# Search for the thickness of a film with (110) faces that sets the ionisation energy of InAs (zinc blende)

This section searches for the thickness of a film with (110) faces that gives InAs (zinc blende) an ionisation energy of 4.817 eV, with a tolerance of 0.009 eV. All runs use PBE, as implemented in Quantum ESPRESSO 7.5. The available settings are limited to 4.4, 8.7, 13.1 and 17.5 Å.

The search begins at 13.1 Å, with a result of 4.843 eV.

This exceeds the target. A second run at 17.5 Å is needed to find the direction, and it gives 4.821 eV.

At 17.5 Å, with 4.821 eV, the result lies within the tolerance, and the search ends after two runs.